Finding a crystal with a set mean nearest-neighbour distance among crystals of space group Pm

The question was which of 10 crystals of space group Pm has a mean nearest-neighbour distance of 1.886 Å, within 0.030 Å. We calculated the mean nearest-neighbour distance for one candidate at a time with PBEsol in the unnamed plane-wave code.

Each candidate's mean atomic mass was available before the search:

| candidate | mean atomic mass (u) |
|---|---|
| ScNi6Te2C2 | 61 |
| ZnCd3Sn2O8 | 55 |
| Ta5Nb3C2N2 | 103 |
| ScAlB2N4 | 19 |
| Ni2Pt2Si3Ge | 83 |
| CoRu | 80 |
| HfMoO5 | 51 |
| ZrSi3Ge2N8 | 31 |
| Ni2Pt2SiGe3 | 94 |
| Al2AgAu | 90 |

The choice followed earlier results for crystals of space group Pm, in which a higher mean atomic mass was mostly accompanied by a larger mean nearest-neighbour distance.

The first candidate was ZnCd3Sn2O8, and its mean nearest-neighbour distance came out as 2.106 Å.

Since the result was too high, we chose ZrSi3Ge2N8, with a lower mean atomic mass (31 u). Its result was 1.780 Å.

Too low. The next candidate, HfMoO5, had a higher mean atomic mass of 51 u and came out at 1.877 Å.

The result was within the tolerance, and the search ended with this crystal.